## Search among crystals that contain niobium for a given density

Which of 9 crystals that contain niobium has a density of 4.69 g/cm³, within 0.30 g/cm³? The density is calculated with SevenNet-l3i5 in SevenNet 0.13.0, one candidate at a time.

Already available for all candidates is the mean atomic mass:

```
candidate    structure  mean atomic mass (u)
Li2NbBiS6          R-3                    51
Ta2Nb3P5          C2/m                    80
Ta2NbC3             P3                    82
NbAlO4            Cmmm                    31
NbAlPb2O6        Fm-3m                    63
Ba2YNbO6        P4/mmm                    55
NbCoNiIr          Pmmm                   101
TaNb2In           P2/c                   120
Nb2AlCo7Mo3        R3m                    70
```

The choice is guided by earlier results for crystals that contain niobium: where the mean atomic mass is higher, the density is mostly higher as well.

1. The first candidate is NbCoNiIr. Its density comes out at 12.52 g/cm³.
2. Above the target. A lower mean atomic mass is tried with NbAlO4 (31 u), which gives 4.77 g/cm³.

That matches the target of 4.69 g/cm³, so this is the crystal sought. The search ends after two runs.